We search among 14 films with (100) faces for one whose ionisation energy equals 4.572 eV to within 0.100 eV. Each candidate is calculated in turn, using PBE in CP2K. It should be kept in mind that the geometries come from a prior relaxation with PBEsol. Before the search begins, it helps to recall the band gap of each candidate, which earlier calculations have already provided. These values are given in the following table.

```
candidate         crystal structure    film  band gap (eV)
Ga3As2P(100)                   Imm2   3.9 Å          1.661
ScAlO3(100)                    C2/m  18.5 Å          4.173
ZrGeO4(100)                   I-4m2   3.8 Å          3.268
MgZn3Hg2O6(100)                  C2   5.1 Å          1.846
Na3VO4(100)                   I-42m  10.0 Å          2.599
AgBiTeO(100)                 P4/nmm   4.1 Å          0.518
YSc4N5(100)                    C2/m  13.9 Å          0.270
Mg5ZnO6(100)                   C2/m   6.3 Å          3.142
TaBO4(100)                 I4_1/amd   9.3 Å          3.044
ScTaO4(100)                    Cmmm  13.3 Å          0.935
MgSiO3(100)                    Pnma   7.4 Å          3.379
Ga3Sb2As(100)                 I-4m2  10.6 Å          0.426
Sn2Pb3Te4Se(100)               I4mm   8.9 Å          0.455
SnSiO4(100)                  Pmn2_1   8.9 Å          0.373
```

Since earlier results for films with (100) faces show that a larger band gap mostly goes with a higher ionisation energy, the band gap of each candidate serves as a guide in choosing which one to try.

Our first calculation is for Mg5ZnO6(100), and it returns an ionisation energy of 5.228 eV. That result is too high, so a crystal with a smaller band gap comes next: MgZn3Hg2O6(100), whose band gap is 1.846 eV. It gives 5.973 eV. The calculation for MgZn3Hg2O6(100) goes against the rule of thumb, since the result moved away from the target. Other factors besides the band gap matter, but we continue the search. Because the last value is too high, the next candidate should have a smaller band gap. YSc4N5(100), at 0.270 eV, is chosen and yields 3.838 eV. A straight line through the last two results puts the target at a band gap of about 0.812 eV. Of the candidates left, ScTaO4(100) comes nearest, at 0.935 eV, and it gives 6.730 eV. A linear estimate from the last two results places the target at a band gap of roughly 0.439 eV. Among those left, Ga3Sb2As(100), with 0.426 eV, is nearest, and its result is 4.489 eV. With that, the search is over, since this crystal matches the target within the tolerance after five runs.